This entry records a search for the pressure that brings the lattice parameter c of SrTi2PbO6 (Pmm2) to 4.02 Å, with a tolerance of 0.03 Å. Each run uses PBE in GPAW 26.7.0. Calculations are available only at 0, 4, 8, 12 and 16 GPa.

The first run, at 12 GPa, gives 3.89 Å.

At this stage the result is too low. It is known that pressure usually shortens the lattice parameters, so the search moved to 4 GPa, which gave 4.01 Å. This meets the target within the tolerance, so the search is complete after two runs.